At what thickness of a film with (001) faces does the minimum direct gap of MgO (rock salt) reach 4.33 eV, within 0.01 eV? Calculations with r2SCAN in VASP are used to answer this. The settings open to calculation are restricted to 6.3, 8.4, 10.5 and 12.6 Å.

At 10.5 Å, the starting point, the result is 4.30 eV. Since the result is too low and its trend with the setting is not yet known, a further run follows at 6.3 Å, with 4.15 eV. The change moved away from the target, and 12.6 Å, in the opposite direction, is tried next, giving 4.33 eV. That result lies within the tolerance, and the search is complete.